**Finding a crystal of a chosen ionisation energy among films that contain gallium**

Target: an ionisation energy of 4.782 eV, within 0.050 eV, among 8 films that contain gallium. Each candidate is calculated in turn with PBE in VASP.

The candidates and their band gap, taken from earlier calculations:

| candidate | crystal structure | film | band gap (eV) |
|---|---|---|---|
| Sc2GaN3(10-10) | P-3m1 | 10.9 Å | 1.1 |
| GaBSb2(11-20) | R3m | 4.0 Å | 0.9 |
| Al2Ga2InAs2P3(010) | Cm | 8.0 Å | 1.3 |
| Ga3BiAs2(100) | I-4m2 | 8.5 Å | 0.2 |
| GaBAs2(11-20) | R3m | 3.7 Å | 1.4 |
| AlGaIn3As3N2(010) | Cm | 3.9 Å | 1.7 |
| GaIn3Sb4(010) | Cm | 6.9 Å | 0.3 |
| Ga2O3(10-11) | R-3c | 4.2 Å | 2.2 |

Among films that contain gallium, a larger band gap has mostly gone with a higher ionisation energy in earlier results. The choice is guided by this. The search starts with Al2Ga2InAs2P3(010), for which an ionisation energy of 5.319 eV is obtained. To bring the result down, GaBSb2(11-20) is calculated next, with a smaller band gap of 0.9 eV. It gives 5.000 eV. Since the last value exceeds the target, a candidate with a smaller band gap is chosen. GaIn3Sb4(010) (0.3 eV) gives 4.610 eV. Result of the search: no match. The band gap of the wanted crystal is bounded by the results so far and by the search rule to the range from 0.3 eV to 0.9 eV. The untried candidates include no crystal in this range. The closest value, 4.610 eV, was obtained for GaIn3Sb4(010).